Calculations with PBE, performed in Quantum ESPRESSO 7.5, are used to determine the biaxial strain in the (100) plane at which Na4BrCl3 (I4/mmm) attains a mean nearest-neighbour distance of 2.8661 Å, within 0.0003 Å. Calculations can be carried out only at the following settings: -0.75, 0, +0.75 and +1.5 %.

The first run, at 0 %, gives 2.8605 Å.
At this stage the result was too low. It is known that stretching a crystal usually moves its atoms apart. Accordingly, the search moved to +1.5 %, where the calculated value was 2.8659 Å.
As this is within the tolerance of the target value, no further runs were made. The search required two runs.